### Finding a crystal with a given minimum direct gap among sheets that contain antimony

Here is a search problem. Which of these 11 sheets that contain antimony has a minimum direct gap of 1.3 eV to within 0.1 eV? We answer it with CP2K at the rev-vdW-DF2 level, one candidate after another. We start from the mean nearest-neighbour distance of the candidates, which earlier calculations provide:

<table>
<tr><th>candidate</th><th>form</th><th>mean nearest-neighbour distance (Å)</th></tr>
<tr><td>GeBiSbSe4</td><td>single layer</td><td>2.79</td></tr>
<tr><td>NbSbC2</td><td>single layer</td><td>2.11</td></tr>
<tr><td>In2BiSbTe3Se3</td><td>single layer</td><td>2.81</td></tr>
<tr><td>BiSbS3</td><td>single layer</td><td>2.69</td></tr>
<tr><td>TaSbC2</td><td>single layer</td><td>2.10</td></tr>
<tr><td>GeBiSbS4</td><td>2 layers</td><td>2.74</td></tr>
<tr><td>VSbC2</td><td>single layer</td><td>2.02</td></tr>
<tr><td>InGeSbSe4</td><td>single layer</td><td>2.74</td></tr>
<tr><td>SbSBr</td><td>single layer</td><td>2.81</td></tr>
<tr><td>GeBiSbTe4</td><td>2 layers</td><td>3.06</td></tr>
<tr><td>AlCuSb4Te8</td><td>single layer</td><td>2.91</td></tr>
</table>

For sheets that contain antimony, earlier results show the mean nearest-neighbour distance and the minimum direct gap mostly moving in opposite directions, so a larger mean nearest-neighbour distance suggests a smaller minimum direct gap. That guides our choice.

Starting with InGeSbSe4, we get 0.7 eV.

Since the result is too low, NbSbC2 comes next. Its mean nearest-neighbour distance of 2.11 Å is smaller. The calculation gives 1.7 eV.

That's above the target. Next is BiSbS3, whose mean nearest-neighbour distance is larger at 2.69 Å, and it gives 1.3 eV.

This crystal meets the target, and we have found it after three runs.